Which of 11 crystals that contain fluorine has an elastic constant C12 of 14 GPa, to within 1 GPa? Each candidate is calculated in turn with PBE in GPAW.

Each candidate's volume per atom is already known from earlier work and is given in the table below.

| candidate | structure | volume per atom (Å³) |
|---|---|---|
| BaPbF4 | R-3m | 19.195 |
| CuPbPF | P4/mmm | 19.561 |
| Cs2NaYF6 | Fm-3m | 19.366 |
| CsRbGeF6 | F-43m | 20.225 |
| CaPbF4 | R-3m | 15.955 |
| Cd3Br4F2 | I4/mmm | 31.286 |
| Cs2SnF6 | P-3m1 | 20.703 |
| Na2NiF6 | Fm-3m | 12.680 |
| SrPbF4 | R-3m | 17.357 |
| TiTl2F6 | P-3m1 | 17.355 |
| CsRbF2 | R-3m | 26.085 |

The choice is guided by earlier results for crystals that contain fluorine: in these, the elastic constant C12 is mostly lower where the volume per atom is larger. Cs2SnF6 is tried first and gives 16 GPa. This is too high, so a crystal with a larger volume per atom is tried next: CsRbF2, whose volume per atom is 26.085 Å³. It gives 14 GPa. This is the crystal being sought, so the search ends here.